What strain along [001] under uniaxial stress gives AlGa3O6 (Cm) a band gap of 2.485 eV, within 0.005 eV? PBE calculations in VASP provide the answer. Calculations are available only at -0.75, 0, +0.75 and +1.5 %.

The search starts at +1.5 %, which gives 2.417 eV.

Too low at the end of the range: the first run leaves only one side to search. Running +0.75 % next gives 2.451 eV.

A straight line through the last two runs reaches the target at about 0.00 %. The nearest available setting, 0 %, gives 2.484 eV.

This meets the target of 2.485 eV within the tolerance after three runs.